At which biaxial strain in the (001) plane does the volume per atom of Al8Se5S3 (Pm) equal 23.76 Å³, within 0.04 Å³? Calculations with PBE+D3(BJ) in the unnamed code settle it. Only 0, +0.8, +1.6 and +2.4 % can be used. Other settings are not available for runs.

A first calculation at 0 % gives 23.47 Å³. So far the result is too low. Since stretching a crystal usually gives it more volume, the search moves to +0.8 %. That run gives 23.75 Å³. That is close enough to 23.76 Å³. No further runs are needed.